### Screening of crystals that contain germanium for a target maximum atomic spin moment

Calculations with LDA in GPAW are used to find, among 11 crystals that contain germanium, a crystal whose maximum atomic spin moment equals 1.035 μB to within 0.100 μB. Only one candidate is calculated at a time. Structural relaxation was carried out with rev-vdW-DF2 before the calculations reported here. Values of density of states near the Fermi level from earlier calculations are given below for all candidates.

```
candidate          DOS within 0.2 eV of the Fermi level (states/eV per atom)
MnGa2GeTe5 (P3m1)                                                        0.5
V2Ge2O5 (P-3m1)                                                          0.4
Ni2Ge2O5 (P-3m1)                                                         0.7
VGe2SbTe5 (P3m1)                                                         0.5
CuGeSn2O4 (Cm)                                                           0.5
MnGeSeS (Pm)                                                             0.3
Mn2Ge2TeSe3 (Pm)                                                         0.3
MnIn2GeTe5 (P3m1)                                                        0.5
Mo2GePbTe6 (R3)                                                          0.6
VGe2Bi (R3m)                                                             0.8
Mn2Ge2O5 (P-3m1)                                                         0.5
```

For crystals that contain germanium, a higher density of states near the Fermi level has been found in earlier results to go mostly with a smaller maximum atomic spin moment, and the selection was guided accordingly.

The first candidate is VGe2SbTe5, for which a maximum atomic spin moment of 1.987 μB is obtained.

With the result above the target, Mo2GePbTe6 is selected next for its higher density of states near the Fermi level of 0.6 states/eV per atom. This yields 1.637 μB.

The straight line through the latest two results reaches the target near a density of states near the Fermi level of 0.8 states/eV per atom. VGe2Bi, whose density of states near the Fermi level of 0.8 states/eV per atom is the closest of the remaining candidates, is calculated next and gives 1.013 μB.

This crystal is thus the one sought, and no further candidates were calculated. In total, three runs were made.